# Finding the biaxial strain in the (001) plane that gives BaTiO3 (Amm2) a chosen volume per atom

What biaxial strain in the (001) plane brings the volume per atom of BaTiO3 (Amm2) to 13.64 Å³? We accept anything within 0.02 Å³ and find it with PBE calculations in VASP 6.6.1. The list of possible settings is short: 0, +0.5, +1 and +1.5 %. Nothing outside that list can be run.

A first run at 0 % gives 13.55 Å³. Here the physics tells us where to go: stretching a crystal usually gives it more volume. Our value is too low, so we step to +0.5 % and get 13.65 Å³. That is within the tolerance of the target, so the search ends here.